Identifying a crystal with a set density among crystals of two elements

One at a time, 12 crystals of two elements are calculated with r2SCAN+rVV10 in VASP until one gives a density of 6.9 g/cm³ within 0.2 g/cm³. The mean atomic mass of each candidate is already known and listed below.

| candidate | structure | mean atomic mass (u) |
|---|---|---|
| B2Te3 | R-3c | 80.88 |
| InCl | I4/mmm | 75.13 |
| Si11Sn | C2 | 35.64 |
| MoS2 | P6_3mc | 53.36 |
| CdS | NiAs type | 72.23 |
| Ge3N2 | R3m | 49.18 |
| CaPt2 | cubic Laves | 143.41 |
| CaC2 | P-1 | 21.37 |
| YSe | rock salt | 83.94 |
| GeTe | rock salt | 100.11 |
| MnSe | rock salt | 66.95 |
| InSb | P4/nmm | 118.29 |

The choice of candidates relies on a trend from earlier results for crystals of two elements: a higher mean atomic mass mostly goes with a higher density.

First in line is MoS2, with a density of 5.0 g/cm³. Since the value is too low, InCl is tried next, having a higher mean atomic mass of 75.13 u. It yields 3.8 g/cm³. Against expectation, InCl moves the result away from the target, so more than mean atomic mass is at work. The search proceeds. A higher mean atomic mass is needed, and InSb (118.29 u) is calculated next, returning 6.8 g/cm³. This crystal is the one sought, and the search ends after three runs.